## Adjusting share of Ba replaced by Sr to reach a target mean nearest-neighbour distance in BaSnO3 (cubic perovskite)

Calculations at the rigid-ion Morse level in LAMMPS are used here to find at which share of Ba replaced by Sr the mean nearest-neighbour distance of BaSnO3 (cubic perovskite) equals 2.2091 Å, within 0.0020 Å. For now, the runs are limited to the settings 0, 33.3, 66.7 and 100 %.

A first run at 100 % comes out at 2.2025 Å.
Too low at the extreme setting means the remaining settings are all on one side. The next run uses 66.7 % and returns 2.2079 Å.
The search is complete after two runs, since the value meets the tolerance.